The question is which of 10 crystals of space group P2/m has a band gap of 0.57 eV, within 0.03 eV. To answer it, the band gap is calculated with r2SCAN+D3(BJ)-ATM in the unnamed plane-wave code, one candidate after the other.

The formation energy of each candidate is known from earlier calculations and is listed below.

```
candidate  formation energy (eV/atom)
NbSnS4                         -0.852
TaBiBr8                        -1.073
ZrHfS4                         -1.882
ZrPtSe2S2                      -1.027
HfPtSe2S2                      -1.035
TaPBr8                         -0.834
TaSbBr8                        -1.010
TaAsBr8                        -0.913
Ta5Nb                           0.004
TaSnS4                         -0.878
```

For crystals of space group P2/m, earlier results suggest that the formation energy and the band gap tend to move in opposite directions. Candidates with a higher formation energy are therefore expected to have a smaller band gap.

We start with ZrHfS4, which gives 1.26 eV. The result lies above the target. The next candidate therefore has a higher formation energy: TaBiBr8, at -1.073 eV/atom, which gives 0.75 eV. A linear estimate from the last two results places the target near a formation energy of -0.787 eV/atom. The closest remaining candidate is TaPBr8 (-0.834 eV/atom), which yields 0.41 eV. A linear estimate based on the last two results points to a formation energy of about -0.946 eV/atom, and TaAsBr8, the nearest remaining candidate at -0.913 eV/atom, yields 0.57 eV. That matches the target of 0.57 eV, so this is the crystal that was sought.